The question addressed here is what thickness of a film with (100) faces gives HfSi4C5 (I-4) a mean nearest-neighbour distance of 1.883 Å, allowing a deviation of 0.004 Å. It is answered by calculations with PBEsol in the unnamed code. Results can be obtained at 3.5, 7.1, 10.6 and 14.1 Å, but not at intermediate or further settings.

Starting at 10.6 Å, the calculation returns 1.872 Å. The result lies too low, and one run alone does not indicate the direction of change. A second calculation at 14.1 Å yields 1.881 Å. This meets the target: at 14.1 Å the value is 1.881 Å.